## AgCl (rock salt): setting the band gap through the choice of share of Ag replaced by Li

I searched for the share of Ag replaced by Li that gives AgCl (rock salt) a band gap of 1.20 eV, accepting a deviation of 0.10 eV. All runs used PBEsol with Quantum ESPRESSO. Calculations can only be run at the following settings: 0, 25, 50, 75 and 100 %.

At 25 %, the calculation gives 0.91 eV. Because the result is too low and the trend is not yet known, I ran a second calculation at 0 %. The result was 0.72 eV.

The last step went the wrong way, so the next run was at 75 %, on the other side. It gave 1.53 eV. A straight line through the last two runs reaches the target at about 44 %. The nearest available setting is 50 %, which gave 1.17 eV. This meets the target within the tolerance. The search is complete after four runs.